## Maximum atomic spin moment of Sr2FeClO3 (P4/nmm) as a function of strain along [110] under uniaxial stress

For Sr2FeClO3 (P4/nmm), which strain along [110] under uniaxial stress gives a maximum atomic spin moment of 3.508 μB, within 0.002 μB? Each run is a PBEsol calculation in VASP. Runs can be made only at -3, -1.5, 0, +1.5 and +3 %. Settings in between cannot be run.

Start at -3 %. Result: 3.421 μB. The first run used a setting at one end of the range. Its result was too low. Only settings on one side remain. The next run uses -1.5 % and gives 3.457 μB. Draw a straight line through the last two results. It meets the target at roughly +0.6 %. Next run: 0 %, giving 3.495 μB. The step was in the right direction. It was too small. At +1.5 % the value is 3.508 μB. The tolerance is met. The search stops here.